At what pressure is the lattice parameter a of Lu2ScAlO6 (I4/m) equal to 5.3632 Å, within 0.0060 Å? SevenNet-0 calculations in SevenNet give the answer. Calculations can be done at 0, 3, 6 and 9 GPa and at no other setting.

Starting at 0 GPa gives 5.3997 Å. 3 GPa comes next, because pressure usually shortens the lattice parameters and the value so far is too high. It gives 5.3592 Å. The result lies within the tolerance, so no further run is needed.